## Finding the biaxial strain in the (100) plane that gives LiAg7O4 (C2/m) a target volume per atom

I searched for the biaxial strain in the (100) plane that gives LiAg7O4 (C2/m) a volume per atom of 16.54 Å³, accepting a deviation of 0.01 Å³. All runs used PBEsol with VASP. Please keep in mind that only -1.5, 0, +1.5 and +3 % can be computed. Intermediate settings are not accessible.

At 0 %, the calculation gives 16.51 Å³. Because stretching a crystal usually gives it more volume, and the current value is too low, the appropriate next step is +3 %. The run there gives 16.62 Å³. A straight line through the last two runs reaches the target at about +0.8 %. The nearest available setting is +1.5 %, which gave 16.54 Å³. With the result inside the tolerance, the search stops at this point.